This section finds the pressure that gives CaCO3 (R-3c) a lattice parameter a of 4.944 Å. The tolerance is 0.002 Å. r2SCAN calculations in GPAW 26.7.0 are used. The choice of setting is limited to 0, 5, 10 and 20 GPa.

We start at 0 GPa. The result is 5.009 Å. The last result is too high, and pressure usually shortens the lattice parameters. The next setting is 10 GPa. It yields 4.943 Å.

The result meets the target of 4.944 Å within the tolerance. The search ends after two runs. An interpolation between runs puts the exact value of 4.944 Å at about 9.85 GPa.